This search concerned the strain along [110] under uniaxial stress needed for GeO2 (rutile) to reach a uniaxial stress of -8.62 GPa, within 0.80 GPa. The uniaxial stress was calculated with PBEsol, using the unnamed plane-wave code. Only the settings -2, -1, +1 and +2 % were available for the runs.

Starting at -1 %, the first result was -4.31 GPa. At this stage the result was too high. It is known that more stretching needs more tensile stress, so the search moved to -2 %. There the value was -8.98 GPa. This met the target within the tolerance, which concluded the search.